Selecting among crystals of space group P3m1 that contain nitrogen by band gap

We screened 11 crystals of space group P3m1 that contain nitrogen for a band gap of 2.8 eV, within 0.1 eV, by calculating one candidate at a time with BLYP in Quantum ESPRESSO 7.5. Prior to these calculations, the structures were relaxed with PBEsol. The following table contains the mean atomic mass of all candidates, which was known in advance.

```
candidate   mean atomic mass (u)
Sc3Al2InN6                  32.3
TiRu2MoN4                   50.2
ScAlN2                      25.0
Y3Al2InN6                   43.3
Zr2TiMoN4                   47.8
Al2GaInN4                   36.8
TiV2MoN4                    37.7
InAlN2                      42.5
GaAlN2                      31.2
TiNb2MoN4                   48.2
Al2Ga3InN6                  38.5
```

Candidates were chosen according to earlier findings for crystals of space group P3m1 that contain nitrogen, in which a higher mean atomic mass mostly accompanied a smaller band gap.

1. The calculation for TiNb2MoN4, the first candidate, yielded 0.0 eV.
2. Since the value fell short of the target, the next candidate was chosen with a lower mean atomic mass. The calculation for GaAlN2 (31.2 u) yielded 2.8 eV.

The search among crystals ended here, as this candidate matched the target within the tolerance.